**Choice of the biaxial strain in the (0001) plane for a prescribed band gap of GaBP2 (R3m)**

At which biaxial strain in the (0001) plane does GaBP2 (R3m) attain a band gap of 0.608 eV (tolerance 0.020 eV)? This is addressed with LDA calculations performed in ABINIT. All structures had been relaxed with PBE+D3(BJ) prior to these calculations. Calculations are available only at the following settings: 0, +1, +2 and +3 %.

The first setting, 0 %, yields 0.277 eV. An extreme setting was tried first. Its result was too low, which leaves only the settings on one side of it. Of these, +1 % is run next and gives 0.411 eV. Since the previous step was too small, the next setting is +3 %, with 0.621 eV. With this result inside the tolerance, the search concludes after three runs. By interpolation, the setting for a value of exactly 0.608 eV is approximately +2.88 %.